# Finding a crystal with a set density of states near the Fermi level among crystals of space group C2/m that contain tungsten

One of 9 crystals of space group C2/m that contain tungsten is wanted whose density of states near the Fermi level is 0.399 states/eV per atom within 0.010 states/eV per atom. The density of states near the Fermi level comes from PBEsol runs in VASP, one crystal per run.

Previous calculations provide the volume per atom for each candidate, shown in the table.

```
candidate  volume per atom (Å³)
Nb3W4                     16.32
NbW4                      16.00
TiAl6W                    15.08
W2Mo5                     15.46
TiW6                      15.64
NbWSi2Ge2                 14.64
TiTa2W2C5                 10.47
FeNiW4B4                  10.16
Zr2Cr2ReW                 16.14
```

Among crystals of space group C2/m that contain tungsten, a larger volume per atom has mostly gone with a higher density of states near the Fermi level in earlier results, and the search uses this. The calculation for TiAl6W, the first candidate, yields 0.238 states/eV per atom. The result is below the target. We move to a larger volume per atom and take Nb3W4 (16.32 Å³), which gives 0.492 states/eV per atom. From the last two results, a linear estimate puts the target near a volume per atom of 15.87 Å³. The next candidate is therefore NbW4, with 16.00 Å³. It gives 0.404 states/eV per atom. The target is met by NbW4, at 0.404 states/eV per atom, found after three runs.